A target minimum direct gap among crystals of space group C2

The aim is to find, among 9 crystals of space group C2, one with a minimum direct gap of 6.295 eV, within a tolerance of 0.200 eV. The calculations use HSE03 in VASP 6.6.1 and are done one candidate at a time. The crystal structures were relaxed beforehand with a different method, PBEsol. The following table lists the known mean atomic mass of each candidate.

\begin{tabular}{lr}
\hline
candidate & mean atomic mass (u) \\
\hline
Te2Se & 111.4 \\
ZrSnO4 & 45.7 \\
ZrHfO4 & 55.6 \\
Al6SbAs2P3 & 43.9 \\
TiGe2O6 & 32.1 \\
ZrTiO4 & 33.8 \\
Hf3GeO8 & 61.3 \\
Si3GeO8 & 23.7 \\
Si2GeO6 & 25.0 \\
\hline
\end{tabular}

The choice is guided by what earlier results show for crystals of space group C2: where the mean atomic mass is higher, the minimum direct gap is mostly smaller.

The search begins with ZrSnO4, and the result is 4.041 eV. Too low. Moving to a lower mean atomic mass, the search takes Si3GeO8, at 23.7 u, which returns 6.435 eV. This is the crystal we were looking for, and the search ends here.